## Finding the biaxial strain in the (010) plane that gives AlInB2N4 (Pm) a chosen mean nearest-neighbour distance

Our question: at what biaxial strain in the (010) plane does the mean nearest-neighbour distance of AlInB2N4 (Pm) reach 1.6388 Å, within 0.0010 Å? We answer it with PET-OMat-S calculations in UPET 0.3.1. Keep in mind that we cannot pick any setting we like. Runs exist for 0, +1, +2 and +3 % and nothing else.

The first run is at 0 %. It gives 1.6236 Å. We are too low at the moment. Recall that stretching a crystal usually moves its atoms apart. This points us to +1 %, which gives 1.6311 Å. From a straight line through the last two results, we expect the target near +2.0 %. The nearest setting on offer is +2 %. There we get 1.6385 Å. This is within the tolerance, and the search ends. In total we made three runs.